## Setting the density of Ba3Al2Sn2 (Immm) by varying the biaxial strain in the (001) plane

We search for the biaxial strain in the (001) plane at which the density of Ba3Al2Sn2 (Immm) equals 4.66 g/cm³ within 0.01 g/cm³, using PBEsol in GPAW. Runs can only be done at 0, +0.8, +1.6 and +2.4 %. Nothing in between is available.

The search begins at 0 %, with a result of 4.82 g/cm³. So far the result is too high. It is known that stretching a crystal usually lowers its density. This points to +1.6 % as the next setting, and it gives 4.71 g/cm³.

A straight line through the two latest runs crosses the target at about +2.33 %. The run at +2.4 %, nearest to this, gives 4.66 g/cm³. This lies within the tolerance, and the search ends.

For reference, the runs are collected here in the order in which they were carried out.

\begin{tabular}{lr}
\hline
strain (\%) & density (g/cm³) \\
\hline
0 & 4.82 \\
1.6 & 4.71 \\
2.4 & 4.66 \\
\hline
\end{tabular}